### Finding the strain along [11-20] under uniaxial stress at which TiS2 (CdI2 type) reaches a target volume per atom

At what strain along [11-20] under uniaxial stress does TiS2 (CdI2 type) reach a volume per atom of 18.11 Å³, within 0.01 Å³? Calculations with PBE+D3(BJ) in GPAW can answer that, as follows. Of all the settings one might want, only 0, +0.75, +1.5 and +2.25 % can actually be computed.

At 0 % the result is 17.93 Å³. The value so far is too low. Since stretching a crystal usually gives it more volume, the next setting to try is +0.75 %, which gives 18.02 Å³. A linear estimate based on the last two runs suggests +1.50 %. The closest setting is +1.5 %, and the calculation there gives 18.10 Å³. That is within tolerance of the target, so the search stops here.

The full list of runs, in the order they were carried out, is below.

```
strain (%)	volume per atom (Å³)
0	17.93
0.75	18.02
1.5	18.10
```